We have 15 crystals that contain sulfur and want one whose band gap is 4.08 eV, give or take 0.10 eV. We calculate the band gap for one candidate after another with GLLB-SC in GPAW 26.7.0. The structures we start from come out of an earlier relaxation with PBEsol, not with the method used here.

Here is the mean atomic mass for all the candidates, known before we begin:

| candidate | structure | mean atomic mass (u) |
|---|---|---|
| Zn4CdS5 | P3m1 | 53.42 |
| ZnS | wurtzite | 48.72 |
| ZnCd3Se2S2 | Cm | 78.08 |
| Zn3HgSe2S2 | Amm2 | 77.35 |
| GeSeS | Pc | 61.22 |
| Na3SbS3 | R3c | 40.99 |
| Zn3SeS2 | R3 | 56.54 |
| BaZnSO | Cmcm | 62.69 |
| Cs2RbKS6 | Cm | 58.27 |
| Zn4Te2SeS | P-42m | 78.47 |
| BaCuSF | P4/nmm | 62.98 |
| ScSnSbS4 | I-4m2 | 59.10 |
| BaZrS3 | Pnma | 64.95 |
| CdPbS2 | Pmn2_1 | 95.93 |
| HfSnS4 | Imma | 70.91 |

For crystals that contain sulfur, earlier results tell us something useful: when the mean atomic mass is higher, the band gap is mostly smaller. So we let the mean atomic mass steer the search.

We start with BaZrS3, and its band gap comes out at 2.24 eV. Since we're below the target, we try Na3SbS3, with its lower mean atomic mass of 40.99 u. It gives 4.21 eV. A straight line through the last two results aims at a mean atomic mass near 42.57 u. So we run ZnS, whose mean atomic mass of 48.72 u is the closest left, and get 3.85 eV. So here is where the search ends. The results so far and the rule we follow put the mean atomic mass we want between 40.99 u and 48.72 u, but none of the untried candidates falls in that window. The closest we get is Na3SbS3's, at 4.21 eV.